Screening crystals that contain lithium by band gap

Among 14 crystals that contain lithium, I want one whose band gap is 3.236 eV, within 0.100 eV. I run PBEsol in GPAW 26.7.0, one candidate after another. All structures had been relaxed with LDA first.

Each candidate with its known mean atomic mass:

```
candidate               mean atomic mass (u)
Ca2LiLaTi4O12 (I4/mmm)                  30.5
Li4Fe4TeSe3S4 (P3m1)                    46.5
LiFeTeS (P3m1)                          55.6
Li3Zn2SbO6 (C2/m)                       30.8
Ba2LiLaTi4O12 (I4/mmm)                  40.2
LiNO3 (R-3c)                            13.8
LiGe3P3 (Pmc2_1)                        45.4
LiFeSeS (P3m1)                          43.5
Li3ZnPt3Ge (Pmm2)                       93.0
LiLaTi4Pb2O12 (I4/mmm)                  47.2
Li2TaNbO6 (R-3)                         38.4
Li5ScTeN2 (P4/mmm)                      26.1
LiZnSb (P6_3mc)                         64.7
LiNbO3 (R-3c)                           29.6
```

Among crystals that contain lithium, a higher mean atomic mass has mostly gone with a smaller band gap in earlier results. This guides my choice.

First candidate: LiNbO3. Result: 2.603 eV. Too low a result was obtained, and the next candidate, LiNO3, was picked for its lower mean atomic mass of 13.8 u. Its result is 3.199 eV. So this is the one, and I stop here.